Which of 11 crystals of space group R3m has a shear modulus of 98.6 GPa, within 3.0 GPa? We calculated the shear modulus for one candidate at a time with PET-OMat-S in UPET.

The volume per atom of each candidate is already known from earlier calculations:

| candidate | volume per atom (Å³) |
|---|---|
| Al2Ga2InSb5 | 31.371 |
| ZnTe | 29.562 |
| NbSi4C5 | 11.264 |
| AlIn6As2P5 | 26.454 |
| TaNbMo3 | 16.679 |
| CoNiPdRuSi8 | 14.338 |
| Co3Ni3Ru | 11.398 |
| Al5Sb2As2P | 25.510 |
| Al3In2SbAs4 | 27.175 |
| Be3Cd2TeS4 | 20.064 |
| TaSiC2 | 12.405 |

Among earlier results for crystals of space group R3m, those with a larger volume per atom mostly have a lower shear modulus, which guides the choice here. The first candidate is Al2Ga2InSb5, with a shear modulus of 24.8 GPa. Below the target, hence a smaller volume per atom: CoNiPdRuSi8, with 14.338 Å³, gives 35.0 GPa. Since the value falls short, we chose NbSi4C5, with a smaller volume per atom of 11.264 Å³, and obtained 97.7 GPa. That identifies the crystal sought, and no further candidates are needed.